Aim: the pressure that brings the volume per atom of TiCoAs (half-Heusler) to 13.61 Å³, within 0.03 Å³. Method: r2SCAN+rVV10 in VASP. The set of settings I can compute is fixed to 0, 2.5, 5 and 10 GPa, and no other setting can be checked.

At 5 GPa, the first calculation yields 13.94 Å³. The result so far is too high. Since pressure lowers the volume per atom, I move to 10 GPa, which gives 13.62 Å³. This is within the tolerance, so I stop here.